## Strain along [001] under uniaxial stress as a handle on the uniaxial stress of Fe3CoB4 (Pm)

So, for Fe3CoB4 (Pm), we're looking for the strain along [001] under uniaxial stress where the uniaxial stress comes out at 5.9 GPa, within 0.6 GPa. Each run is an r2SCAN calculation in VASP. The runs available to us cover -2, -1, +1 and +2 %, and nothing in between.

At -1 %, the first calculation comes out at -3.1 GPa. Here is the reasoning. The value is too low, and more stretching needs more tensile stress. Following that, we pick +1 % and get 3.0 GPa. A linear estimate from the last two runs points to about +2.0 %. Taking the nearest available setting, +2 %, we get 5.8 GPa. Here the result is inside the tolerance, and the search is done after three runs.